# Search among films that contain magnesium for a given electron affinity

Which of 9 films that contain magnesium has an electron affinity of 2.20 eV, within 0.06 eV? We calculate the electron affinity for one candidate at a time with HSE06@PBE in GPAW. Structure relaxation was done with LDA prior to the calculations listed here.

Earlier calculations give the band gap of every candidate. The values are listed below.

| candidate | crystal structure | film | band gap (eV) |
|---|---|---|---|
| MgCdS2(11-20) | P3m1 | 6.0 Å | 3.7 |
| Mg3Cd2O5(110) | – | 8 Å, Cd at the surface | 2.4 |
| MgZnSe2(11-20) | R3m | 6.1 Å | 3.3 |
| Mg2SeS(11-20) | R3m | 14.2 Å | 3.9 |
| MgCd2Sn3O9(0001) | – | 15 Å, Mg at the surface | 3.3 |
| MgCdTe2(11-20) | P3m1 | 9.1 Å | 2.9 |
| Mg2ZnO3(100) | P2_1/m | 5.1 Å | 2.6 |
| MgSiO3(001) | Pnma | 4.8 Å | 5.2 |
| MgSnSeS(11-20) | R3m | 3.9 Å | 3.0 |

The search relies on a rule for films that contain magnesium. From earlier results, those with a larger band gap mostly show a smaller electron affinity.

First we calculate MgCd2Sn3O9(0001). The electron affinity is 4.05 eV.

This is too high. So a crystal with a larger band gap is next: MgSiO3(001), with 5.2 eV. It gives 2.19 eV.

This crystal is the match. The search took two runs.